I want to know at what thickness of a film with (110) faces the mean nearest-neighbour distance of Ga2AsP (I-42d) comes to 2.396 Å, within 0.001 Å, and I determine this from PET-OMat-S calculations run in UPET. The settings open to me are 5.9, 9.8, 13.7 and 17.7 Å. Nothing in between can be run.

The first run, at 13.7 Å, gives 2.399 Å.
The value is above the target. With only one point I cannot tell which way to move, so I ran a second calculation at 5.9 Å, which gives 2.392 Å.
The runs at 5.9 Å and 13.7 Å bracket the target. The next run, at 9.8 Å, gives 2.396 Å.
This is close enough to the target of 2.396 Å, and the search ends after three runs.